### The band gap of crystals that contain lanthanum and the search for a given value

I searched 10 crystals that contain lanthanum for a band gap of 3.2 eV, allowing 0.2 eV. The calculations were made with PBE in VASP, one candidate after another. The calculations used crystal structures that had previously been relaxed with PBEsol. Below is the mean atomic mass of every candidate, which did not need to be calculated:

| candidate | mean atomic mass (u) |
|---|---|
| La2TiMnO6 (Fm-3m) | 47.66 |
| La2AuPt3Sn4 (Amm2) | 153.49 |
| La2ReO5 (P4/n) | 68.00 |
| LaAlO3 (R-3c) | 42.78 |
| LaCrPO (P4/nmm) | 59.47 |
| LaRu3Pb2 (P6/mmm) | 142.75 |
| La2VCuS6 (Fm-3m) | 58.47 |
| LaY3O6 (R32) | 50.16 |
| LaNbPb2S6 (Pmm2) | 83.86 |
| LaYAl2O6 (P4/mmm) | 37.78 |

The search was guided by a trend seen in earlier results for crystals that contain lanthanum, namely that a higher mean atomic mass mostly comes with a smaller band gap. For La2VCuS6, the first candidate, the result was 0.0 eV. That is too low, so I took a crystal with a lower mean atomic mass next: LaYAl2O6, with a mean atomic mass of 37.78 u. It gave 3.2 eV. That result identifies the crystal I was looking for, and no further candidates were examined.